The task is to find the biaxial strain in the (001) plane at which ZnAl2O4 (spinel) has a band gap of 3.726 eV, to within 0.020 eV. Calculations with PBE, run in VASP, are used for this. The setting can take only the values -3, -1.5, 0, +1.5 and +3 %, and each run uses one of these.

At -1.5 %, the starting point, the result is 3.932 eV. The result exceeds the target, but from one run alone the direction of change is unknown. A second run at -3 % gives 4.021 eV. A straight line through the last two points puts the target near +2.0 %. We run at +1.5 %, the nearest available setting, and obtain 3.726 eV. Since this value is within the tolerance, no further run is needed. In total, the search took three runs.